This memo sets out a search among 9 crystals that contain sodium for an electronic permittivity of 3.75 within 0.07, calculating one candidate at a time with PBEsol in VASP.

Earlier calculations give the following values of band gap for the candidates.

```
candidate           band gap (eV)
NaLi3Al4O8 (C2)              4.28
NaYF4 (R-3m)                 6.78
NaTaO3 (Fd-3m)               2.75
K3NaTe2O6 (P-3)              3.46
Na4SeS (Pmmn)                2.10
NaHF2 (R-3m)                 6.90
Na3LiF4 (Pm-3m)              6.53
Cs2NaLaBr6 (Fm-3m)           4.23
NaAgCl2 (R-3m)               2.38
```

In crystals that contain sodium, earlier calculations show the electronic permittivity tending to be lower when the band gap is larger. Candidates are chosen with this in mind.

First candidate: Cs2NaLaBr6, giving an electronic permittivity of 3.10.

The value falls short of the target. We therefore moved to NaAgCl2, whose band gap is smaller at 2.38 eV, and obtained 3.57.

Next comes Na4SeS, chosen for its smaller band gap of 2.10 eV because the last result was too low, and it yields 3.77.

This crystal fits the target, and the search stops here.